## Screening of films that contain phosphorus for a target ionisation energy

To identify which of 9 films that contain phosphorus reaches an ionisation energy of 5.50 eV within 0.04 eV, the ionisation energy is calculated candidate by candidate with PBE as implemented in SIESTA 5.4.2.

Values of the band gap are available from earlier calculations for all candidates and are collected in the table below.

```json
[
  {"candidate": "GaAlP2(11-20)", "crystal structure": "P3m1", "film": "5.8 Å", "band gap (eV)": 1.168},
  {"candidate": "Al3Ga2AsP4(11-20)", "crystal structure": "R3m", "film": "5.9 Å", "band gap (eV)": 0.428},
  {"candidate": "AlP(10-10)", "crystal structure": "wurtzite", "film": "13.5 Å", "band gap (eV)": 1.748},
  {"candidate": "Al2Ga2PN3(110)", "crystal structure": "Fmm2", "film": "4.8 Å", "band gap (eV)": 1.030},
  {"candidate": "Ga5InAs3P3(10-10)", "crystal structure": "P31m", "film": "6.0 Å", "band gap (eV)": 1.012},
  {"candidate": "Ga2SbP(11-20)", "crystal structure": "P3m1", "film": "8.3 Å", "band gap (eV)": 1.129},
  {"candidate": "Ga3AsP2(010)", "crystal structure": "Imm2", "film": "5.9 Å", "band gap (eV)": 0.305},
  {"candidate": "Al3GaSb2P2(11-20)", "crystal structure": "R3m", "film": "10.4 Å", "band gap (eV)": 0.621},
  {"candidate": "SrCdPbP2(0001)", "crystal structure": "–", "film": "15 Å, Pb at the surface", "band gap (eV)": 0.382}
]
```

Among films that contain phosphorus, a larger band gap has been found in earlier results to go mostly with a higher ionisation energy, and the selection was guided accordingly.

The first crystal examined is Al3GaSb2P2(11-20), and its ionisation energy is 4.79 eV. This result is too low, so a crystal with a larger band gap is taken next: Ga2SbP(11-20), with a band gap of 1.129 eV. It gives 4.84 eV. The result lies below the target. Accordingly, AlP(10-10), whose band gap of 1.748 eV is larger, is calculated next and gives 5.50 eV. The target of 5.50 eV is reached within the tolerance, and the search was completed after three runs with this crystal.